This section determines the share of W replaced by Nb that brings the density of WSeS (Cm) to 7.25 g/cm³, to within 0.20 g/cm³, using PBE+D3(BJ) as implemented in VASP. Calculations are available only at the settings 0, 25, 50, 75 and 100 %.

The initial run is made at 100 % and gives 5.64 g/cm³. The result of the first run, made at an end of the range, is too low. Only settings on one side are left, and 50 % comes next, giving 7.16 g/cm³. This meets the target of 7.25 g/cm³ within the tolerance, and the search concludes after two runs.